## Search among lanthanum-doped crystals for a set substitution energy

This memo tracks a search over 13 lanthanum-doped crystals. Target substitution energy: 1.7 eV, within 0.1 eV. Runs use r2SCAN in VASP, one crystal at a time. Earlier runs already give the distance to the site's neighbours for all candidates. See the table.

| candidate | crystal structure | defect | mean distance to neighbours (Å) |
|---|---|---|---|
| YB2 | P6/mmm | La-doped, cell of 24 atoms | 2.797 |
| YGa3 | Cu3Au type | La-doped, cell of 32 atoms | 3.075 |
| SrPd2Ge2 | I4/mmm | La-doped, cell of 25 atoms | 3.414 |
| BaH2 | Pnma | La-doped, cell of 24 atoms | 2.520 |
| SrSi2 | P4_132 | La-doped, cell of 48 atoms | 3.258 |
| YB2C2 | P4/mbm | La-doped, cell of 40 atoms | 2.778 |
| SrPd5 | P6/mmm | La-doped, cell of 36 atoms | 3.340 |
| ThSiO4 | I4_1/amd | La-doped, cell of 48 atoms | 2.481 |
| Sr3AlO4F | I4/mcm | La-doped, cell of 36 atoms | 2.815 |
| Sc2Si2O7 | Fd-3m | La-doped, cell of 44 atoms | 2.272 |
| ThPt2 | cubic Laves | La-doped, cell of 24 atoms | 3.275 |
| YRu2Si2 | I4/mmm | La-doped, cell of 25 atoms | 3.252 |
| SrAg2Si2 | I4/mmm | La-doped, cell of 25 atoms | 3.354 |

Guide for the choice: among lanthanum-doped crystals, a larger distance to the site's neighbours has mostly come with a lower substitution energy in earlier results. First candidate: La-doped SrPd5. Its substitution energy is -1.4 eV. Below target. Next candidate: La-doped BaH2, whose distance to the site's neighbours is smaller at 2.520 Å. Result: 0.6 eV. Too low, so we look for a smaller distance to the site's neighbours. La-doped Sc2Si2O7 has 2.272 Å. It gives 1.6 eV. That matches the target of 1.7 eV. This is the crystal sought.